The candidates are 12 crystals that contain gallium. The goal is an elastic constant C33 of 345.75 GPa, within 10.00 GPa. We calculate the elastic constant C33 of one candidate after another, with PET-OMat-S in UPET. Earlier calculations provide the formation energy. The table shows it for each candidate.

```
candidate	structure	formation energy (eV/atom)
YGaN2	R3m	-0.8307
Zn6GaBi	R-3m	0.1200
Al2Ga6AsP7	P3m1	-0.4457
GaIn2Bi3	I-4m2	0.0429
Ga2CoTe4	P-42m	-0.1786
ScAlGa2N4	P-42m	-0.9632
Sc3GaN4	P4/mmm	-1.4499
AlGa2In3As6	P31m	-0.2764
GaAlAs2	P4/mmm	-0.0940
Be2AlGaIr4	R-3m	-0.6256
GaInBiSb	R3m	-0.0242
Sc4GaN5	I4/m	-1.5497
```

The rule for crystals that contain gallium is simple. A higher formation energy mostly comes with a lower elastic constant C33. So formation energy guides the search.

1. The first candidate is GaIn2Bi3. Its elastic constant C33 comes out as 44.54 GPa.
2. That is too low. So a crystal with a lower formation energy is next: Sc3GaN4, with -1.4499 eV/atom. It gives 335.18 GPa.
3. Draw a straight line through the last two results. It meets the target at a formation energy of about -1.5042 eV/atom. So we try Sc4GaN5, whose formation energy is -1.5497 eV/atom. It gives 341.43 GPa.

The result meets 345.75 GPa. This is the crystal we sought, found after three runs.